A crystal with a maximum zone-centre phonon frequency without LO shift of 345.0 cm⁻¹, within 10.0 cm⁻¹, is sought among 12 crystals of three elements. One candidate at a time is calculated with PBE+D3(BJ) in the unnamed plane-wave code.

The table gives the known mean atomic mass for every candidate.

| candidate | structure | mean atomic mass (u) |
|---|---|---|
| ReSeS | P-6m2 | 99.08 |
| GeSeS | P-3m1 | 61.22 |
| Ge2SeS3 | P3m1 | 53.40 |
| AgSbBr4 | P3m1 | 91.54 |
| GaCuO2 | P4mm | 41.32 |
| ZrSnS4 | P2/m | 56.36 |
| SnSeS | P-3m1 | 76.58 |
| SbI3Cl8 | P-1 | 65.51 |
| VSnSe4 | P-3m1 | 80.92 |
| Mo4Te3Se5 | Pm | 96.79 |
| Lu2SeS2 | P-3m1 | 98.61 |
| WMoO4 | P-3m1 | 57.30 |

Earlier results for crystals of three elements show that those with a higher mean atomic mass mostly have a lower maximum zone-centre phonon frequency without LO shift. This guides the choice among the candidates.

1. Starting with VSnSe4, the result is 262.7 cm⁻¹.
2. Since the value is too low, SbI3Cl8 is taken next for its lower mean atomic mass of 65.51 u. The result is 341.4 cm⁻¹.

This value is within the tolerance. The search ends with this crystal, after two runs.